At which biaxial strain in the (010) plane does the band gap of Al2GaInN4 (Pm) come to 1.444 eV, within 0.030 eV? We answered this with PBEsol calculations in Quantum ESPRESSO. Only -2.4, -1.2, 0, +1.2 and +2.4 % are available as settings for the runs.

The first run, at 0 %, gives 1.617 eV. The value exceeds the target. A second run at +2.4 % gives 1.256 eV.

A straight line through the last two runs points to about +1.2 %. The run at +1.2 %, the nearest setting, gives 1.441 eV. The target was 1.444 eV, and this result is within the tolerance. The search ended after three runs.